**Looking through crystals of space group P3 that contain oxygen to match a required minimum direct gap**

I wanted to find out which of 10 crystals of space group P3 that contain oxygen had a minimum direct gap of 1.92 eV, within 0.10 eV. The candidates were calculated one at a time with PBEsol in GPAW. The table below lists the volume per atom of each candidate, taken from earlier calculations.

```
candidate	volume per atom (Å³)
HfSi2PbO8	21.05
HfTiSi2O8	21.47
TiSi3O8	17.57
Si3SnO8	17.56
SiGeSn2O8	19.82
SiGePb2O8	20.65
HfSi2GeO8	18.75
Ba3Si6N4O9	14.11
HfSi2CO8	15.10
Si2GeSnO8	17.86
```

Earlier results for crystals of space group P3 that contain oxygen showed that those with a larger volume per atom mostly had a smaller minimum direct gap, and this was used to guide the choice of candidates. For the first candidate, Si3SnO8, the minimum direct gap was 3.46 eV. To bring the value down, a candidate with a larger volume per atom was needed. The choice was HfSi2PbO8, at 21.05 Å³, and its result was 1.89 eV. This was the crystal that was being looked for, so the search ended.